### Which uniaxial strain along z gives ZrS2 (CdI2 type) the band gap I wanted

I searched for the uniaxial strain along z at which the band gap of ZrS2 (CdI2 type) comes to 0.12 eV, with a tolerance of 0.01 eV, running PBEsol in the unnamed code. I can only run the calculations at -3, -2.5, -1.5, -1, -0.5, 0, +0.5, +1, +1.5, +2, +2.5 and +3 %, so the answer has to come from one of those settings.

At 0 % the first calculation gives 0.29 eV. The value is above the target, and with a single point I can't tell the direction, so I tried +3 % next, which gives 0.48 eV. The straight line through the last two results hits the target around -2.68 %. The closest setting is -2.5 %, and that gives 0.15 eV. Linearly, the last two runs point to about -3.00 %. I used -3 %, the nearest available setting, which comes out at 0.12 eV. That meets the target within the tolerance, after four runs.